Picking a crystal by its mean nearest-neighbour distance among crystals of four elements

Take 15 crystals of four elements. We're looking for a mean nearest-neighbour distance of 2.743 Å, to within 0.030 Å. We compute one candidate at a time, with optB88-vdW in SIESTA 5.4.2. For each candidate we already know the mean atomic mass. Here it is:

| candidate | structure | mean atomic mass (u) |
|---|---|---|
| In4SbAs2P | P3m1 | 95.2 |
| Pd4Bi4TeSe3 | R3 | 135.5 |
| Hf2Te2SeS | P3m1 | 120.5 |
| AlIn2Cu3O6 | C2/m | 45.3 |
| Al2GaInP4 | Pm | 45.3 |
| TaWSi2Ge2 | P4/mmm | 94.4 |
| BaCaTi2O6 | P4mm | 36.9 |
| Cd4SiSnO8 | P2/m | 51.7 |
| YScAl2O6 | P-3m1 | 28.4 |
| Sr2LaRuO6 | R-3 | 51.1 |
| LiInH2F2 | R3m | 27.0 |
| Ge2SbAsTe5 | P3m1 | 108.9 |
| BaSrZr2S6 | P-6m2 | 60.0 |
| Hf2TiNbO8 | Cmm2 | 52.1 |
| Sr2HfTiO6 | P4/mmm | 49.8 |

We look at earlier results for crystals of four elements. Those with a higher mean atomic mass mostly show a larger mean nearest-neighbour distance. So we choose with that in mind. For BaCaTi2O6, the mean nearest-neighbour distance is 2.077 Å. That's our starting point. That's below the target. We go for a higher mean atomic mass: In4SbAs2P, with 95.2 u. Result: 2.685 Å. Below target. Next is Hf2Te2SeS, whose mean atomic mass is higher, at 120.5 u. We get 2.711 Å. Too low. So next we want a higher mean atomic mass. That's Pd4Bi4TeSe3, at 135.5 u. It gives 2.745 Å. That is close enough to 2.743 Å. We are done after four runs.